Of 13 films that contain sodium, one was sought with a surface energy of 0.69 J/m², within 0.04 J/m². The surface energy was calculated candidate by candidate, using SevenNet-0 in SevenNet. Known from previous calculations, the mean nearest-neighbour distance of the candidates was as follows.

<table>
<tr><th>candidate</th><th>crystal structure</th><th>film</th><th>mean nearest-neighbour distance (Å)</th></tr>
<tr><td>NaTiO2(11-20)</td><td>R-3m</td><td>9.0 Å</td><td>2.0697</td></tr>
<tr><td>Na3Ag2F5(010)</td><td>Immm</td><td>9.7 Å</td><td>2.3600</td></tr>
<tr><td>NaBiF4(11-20)</td><td>R-3m</td><td>6.2 Å</td><td>2.2774</td></tr>
<tr><td>Na2Ag2TeO(100)</td><td>Cmm2</td><td>12.2 Å</td><td>2.2639</td></tr>
<tr><td>NaLiAl2O4(010)</td><td>C2/m</td><td>7.1 Å</td><td>1.9248</td></tr>
<tr><td>Na3BiO4(010)</td><td>P2/c</td><td>13.4 Å</td><td>2.2155</td></tr>
<tr><td>NaLuO2(001)</td><td>I4_1/amd</td><td>10.1 Å</td><td>2.2045</td></tr>
<tr><td>Na2CdFeAs2(001)</td><td>P-4m2</td><td>21.6 Å</td><td>2.8108</td></tr>
<tr><td>Na2ZnSnO4(010)</td><td>C2/m</td><td>6.3 Å</td><td>2.0882</td></tr>
<tr><td>NaGdSeS(11-20)</td><td>R3m</td><td>8.1 Å</td><td>2.7306</td></tr>
<tr><td>NaBiO3(11-20)</td><td>R-3</td><td>5.6 Å</td><td>2.1216</td></tr>
<tr><td>Na2ClF(110)</td><td>P4/mmm</td><td>5.3 Å</td><td>2.4306</td></tr>
<tr><td>NaNbO3(11-20)</td><td>R3c</td><td>8.2 Å</td><td>1.9778</td></tr>
</table>

The next candidate was chosen using earlier results for films that contain sodium, in which a larger mean nearest-neighbour distance mostly came with a lower surface energy. A first calculation on NaNbO3(11-20) gave a surface energy of 0.82 J/m². Too high, so a crystal with a larger mean nearest-neighbour distance was taken next: NaTiO2(11-20) (mean nearest-neighbour distance 2.0697 Å). It gave 0.74 J/m². A straight line through the last two results put the target at a mean nearest-neighbour distance of about 2.1271 Å. Of those left, NaBiO3(11-20) came nearest (2.1216 Å) and gave 0.67 J/m². That matched the target of 0.69 J/m² within the tolerance, and the search among crystals stopped here.